For Ir (fcc), the pressure is varied until the Young's modulus equals 673.13 GPa within 3.00 GPa. All runs use PBEsol in Quantum ESPRESSO 7.5. Only the settings 0, 4, 8 and 12 GPa can be used for runs.

A first run at 4 GPa gives 629.12 GPa. The value is too low, and the direction to go is not yet clear. A second run at 8 GPa gives 651.79 GPa. A straight line through the two latest results meets the target at about 11.8 GPa. The setting 12 GPa is taken as nearest and gives 673.98 GPa. The target of 673.13 GPa is met within the tolerance. The search is complete after three runs.

For reference, the runs are tabulated below in the order in which they were made.

```json
[
  {"pressure (GPa)": 4, "Young's modulus (GPa)": 629.12},
  {"pressure (GPa)": 8, "Young's modulus (GPa)": 651.79},
  {"pressure (GPa)": 12, "Young's modulus (GPa)": 673.98}
]
```